## Finding the biaxial strain in the (001) plane that gives Fe2Ni (I4/mmm) a chosen maximum atomic spin moment

Which biaxial strain in the (001) plane gives Fe2Ni (I4/mmm) a maximum atomic spin moment of 2.51 μB, within 0.01 μB? Runs with PBE in the unnamed code settle it. Runs are possible only at the following settings: -2, -1, 0, +1 and +2 %.

First run: 0 %, result 2.56 μB.

Too high. One point gives no direction, so the next run is at -1 %, with 2.52 μB.

Close enough to the target. Search finished after two runs.